A target volume per atom of 11.004 Å³ for Ir2RuWO8 (Cmm2), within 0.009 Å³, is approached by varying the strain along [100] under uniaxial stress, with each run computed using r2SCAN in VASP. Only the settings 0, +1, +2 and +3 % were accessible to the calculations.

A value of 10.937 Å³ results from the initial calculation at 0 %. The current value was too low. Given that stretching a crystal usually gives it more volume, a run at +1 % was carried out, and 10.999 Å³ was found. This result is within the tolerance, so the search was concluded.